Calculations with LDA in VASP 6.6.1 are used to identify which of 10 crystals with the Heusler structure has a density of states near the Fermi level of 1.196 states/eV per atom, within 0.040 states/eV per atom. The candidates are treated one at a time. The table below gives, for each candidate, the mean nearest-neighbour distance from earlier calculations.

| candidate | mean nearest-neighbour distance (Å) |
|---|---|
| LiAlAg2 | 2.67 |
| Al2RhIr | 2.57 |
| Ni2AgSn | 2.61 |
| LiIn2Pt | 2.80 |
| NbAlOs2 | 2.67 |
| VCo2Si | 2.40 |
| VAlOs2 | 2.58 |
| Ni2AuSn | 2.62 |
| AlNi2Ru | 2.48 |
| TaAlOs2 | 2.66 |

Among crystals with the Heusler structure, a larger mean nearest-neighbour distance has mostly gone with a lower density of states near the Fermi level in earlier results, and the search makes use of this. The first crystal calculated is NbAlOs2, with the result 0.108 states/eV per atom. The result lies below the target. Moving to a smaller mean nearest-neighbour distance, the next candidate is VCo2Si, at 2.40 Å, and it gives 1.223 states/eV per atom. The result matches the target of 1.196 states/eV per atom, so this is the crystal that was looked for.